Adjustment of biaxial strain in the (001) plane to meet a strain normal to the plane specification for Ag2Te (P2_1/c)

The task is to locate the biaxial strain in the (001) plane at which Ag2Te (P2_1/c) reaches a strain normal to the plane of 2.013 %, with a tolerance of 0.200 %. Calculations were done with SevenNet-l3i5 in SevenNet. Only the following settings can be checked: -1.5, -0.75, +0.75 and +1.5 %.

At +1.5 %, the starting point, the result is -2.148 %.

The value so far is too low. Since a crystal that is stretched in a plane usually gets thinner across it, the next run moves to -0.75 %, which gives 1.015 %.

On a linear estimate the target lies at about -1.46 %. Running at the nearest available setting, -1.5 %, yields 2.037 %.

The result meets the target (2.013 %) within tolerance. Search complete.